The question is which biaxial strain in the (001) plane brings the minimum direct gap of ZrGe3O8 (C222) to 3.901 eV, within 0.007 eV. Runs with HSE06@PBE in GPAW are used to find it. Structural relaxation preceded these calculations and was done with PBE. The calculations are available only at the following settings: -0.5, 0, +0.5 and +1 %.

A first calculation is made at 0 %. It yields 3.943 eV. The value exceeds the target. A second setting, +0.5 %, is tried to see how the result responds. It gives 3.899 eV. This value is within the tolerance. The search ends after two runs. Between the runs, the value 3.901 eV is crossed at about +0.477 %, according to interpolation.